Adjusting pressure to reach a chosen density in Li2AlCuAs2 (R3m)

For Li2AlCuAs2 (R3m), I searched for the pressure that brings the density to 4.8 g/cm³ ± 0.1 g/cm³. All runs used PBEsol in VASP. Calculations can be carried out at 0, 2.5, 5 and 10 GPa and at no other setting.

I began with a run at 0 GPa, which gave 4.2 g/cm³. The last value was too low. Because pressure raises the density, I chose 2.5 GPa for the next run, and it gave 4.4 g/cm³. I continued in the same direction to 5 GPa, since the previous step had not gone far enough. It gave 4.5 g/cm³. From a straight line through the last two runs I expected the target near 12.5 GPa. The run at 10 GPa, the nearest setting, gave 4.8 g/cm³. The result lies within the tolerance of the target, so no further runs are needed.